Picking one of the crystals that contain arsenic by its mean nearest-neighbour distance

The question was which of 11 crystals that contain arsenic had a mean nearest-neighbour distance of 2.815 Å, within 0.020 Å. I calculated the mean nearest-neighbour distance for one candidate at a time with PBE+D3(BJ) in the unnamed plane-wave code. For every candidate the mean atomic mass was already available, as listed below.

| candidate | structure | mean atomic mass (u) |
|---|---|---|
| As4Se2S2Br3Cl | Pm | 66.41 |
| Cd2AsBr | P3m1 | 94.91 |
| SbAs7 | Pm | 80.78 |
| Ge3As4 | P-43m | 73.94 |
| Sb4As3Br3 | C2/m | 95.15 |
| SiGe5AsP5 | Cm | 51.75 |
| LuTlAsCl | R3m | 122.43 |
| AlB5As6 | P-6m2 | 44.21 |
| PtAs2 | P-3m1 | 114.97 |
| Zn2AsBr | R3m | 71.40 |
| As2SeSBr2 | P2_1/m | 70.11 |

Among crystals that contain arsenic, earlier results showed mean atomic mass and mean nearest-neighbour distance mostly rising together: a higher mean atomic mass usually meant a larger mean nearest-neighbour distance. This guided the choice.

1. My first pick was SbAs7, with a result of 2.562 Å.
2. The result fell short, so the next pick was LuTlAsCl, which has a higher mean atomic mass (122.43 u). That gave 2.822 Å.

The result was within the tolerance, so the search among the crystals ended here after two runs.